One of 11 point defects in crystals that contain selenium with a substitution energy of −0.525 eV, within a tolerance of 0.100 eV, is sought. The candidates are calculated in turn with PET-OMat-S, using UPET 0.3.1. The table below lists the distance to the site's neighbours of the candidates, as obtained in earlier calculations.

| candidate | crystal structure | defect | mean distance to neighbours (Å) |
|---|---|---|---|
| Bi2Sb2As2Te7Se2 | – | Br-doped, sheet, cell of 30 atoms | 3.2144 |
| Pt3Se4S2 | – | Cl-doped, sheet, cell of 27 atoms | 2.6184 |
| BiSb3Te4Se2 | – | Sn-doped, sheet, cell of 20 atoms | 3.0573 |
| Zn6Be2TeSeS6 | Pm | Bi-doped, cell of 32 atoms | 2.6097 |
| Zn3SeS2 | P3m1 | Bi-doped, cell of 48 atoms | 2.6408 |
| Pb3TeSe2 | C2/m | Ga-doped, cell of 30 atoms | 3.0548 |
| Sn3PbSe4 | Pm-3m | Cu-doped, cell of 32 atoms | 2.8732 |
| Mg2SeS | P-4m2 | P-doped, cell of 32 atoms | 2.4544 |
| Ge3SnTe3Se | Pm | Cu-doped, cell of 32 atoms | 2.9969 |
| CdCu2SnTe2Se2 | Fmm2 | I-doped, cell of 32 atoms | 2.8933 |
| Zn2SeS | P6_3mc | Ga-doped, cell of 32 atoms | 2.4389 |

The selection makes use of the observation, from earlier results for point defects in crystals that contain selenium, that a larger distance to the site's neighbours is mostly accompanied by a lower substitution energy. The search begins with Bi-doped Zn3SeS2, and its substitution energy is found to be 2.959 eV. Since the value exceeds the target, a candidate with a larger distance to the site's neighbours is chosen, namely Br-doped Bi2Sb2As2Te7Se2 (3.2144 Å). The calculation yields −0.459 eV. The result lies within the tolerance of the target, so this is the crystal that was looked for, and the search is concluded after two runs.